Which strain along [1-100] under uniaxial stress gives TaNbP2 (P-6m2) a density of 9.08 g/cm³? The tolerance is 0.01 g/cm³. Runs with PET-OMAD-S in UPET settle this. The permitted settings are -3, -2, -1 and 0 %. Runs at other settings are not possible.

The search starts at 0 %. The value there is 9.00 g/cm³.

The value so far is too low. It is known that stretching a crystal usually lowers its density. The next setting is chosen on the side this points to. That setting is −2 %. It gives 9.08 g/cm³.

The result matches the target of 9.08 g/cm³ within the tolerance. The search stops after two runs.